Here is the search for a band gap of 2.48 eV, within 0.10 eV, among 12 crystals of space group P2_1/c. The band gap was calculated for one candidate at a time, with PBEsol in SIESTA 5.4.2. These calculations start from structures relaxed earlier with r2SCAN.

The table below lists each candidate together with its mean atomic mass, known beforehand.

| candidate | mean atomic mass (u) |
|---|---|
| HfO2 | 70.16 |
| TaPO | 75.97 |
| LaYAl2O6 | 37.78 |
| Mg3WO6 | 35.27 |
| ZrSnO4 | 45.66 |
| BaSnS2 | 80.04 |
| TaAsO | 90.62 |
| SrSnS2 | 67.61 |
| TaNO | 70.32 |
| Ba2Bi2O5 | 85.85 |
| HfGeO4 | 52.52 |
| NbSbO4 | 46.44 |

Earlier results for crystals of space group P2_1/c show that those with a higher mean atomic mass mostly have a smaller band gap, and I used that to guide the choice. I started with Ba2Bi2O5, which came out at 1.86 eV. Being below the target, this pointed towards a lower mean atomic mass, so I took TaPO next, with a mean atomic mass of 75.97 u, and got 0.00 eV. The result for TaPO moved away from the target, against the rule of thumb, so the mean atomic mass is clearly not all that counts. Being below the target, this pointed towards a lower mean atomic mass, so I took LaYAl2O6 next, with a mean atomic mass of 37.78 u, and got 3.22 eV. Fitting a straight line to the last two results gives a mean atomic mass of 46.56 u or so for the target. Among the rest, NbSbO4 is closest at 46.44 u, and its value came to 2.15 eV. A linear estimate based on the last two runs points to a mean atomic mass of about 43.77 u, so I took ZrSnO4, whose mean atomic mass of 45.66 u is the nearest remaining. It gave 2.48 eV. So this is the crystal in question, and the search ended after five runs.